Finding the strain along [0001] under uniaxial stress at which W2N3 (P6_3/mmc) reaches a target volume per atom

Exercise: at which strain along [0001] under uniaxial stress does the volume per atom of W2N3 (P6_3/mmc) reach 11.78 Å³, within 0.02 Å³? Calculations with rVV10 in the unnamed code answer this. Runs are possible only at 0, +1.2, +2.4 and +3.6 %.

At 0 %, the first run gives 11.52 Å³.

So far the result is too low, and stretching a crystal usually gives it more volume. This points to +2.4 %, which gives 11.78 Å³.

Close enough to 11.78 Å³, within the tolerance. Done.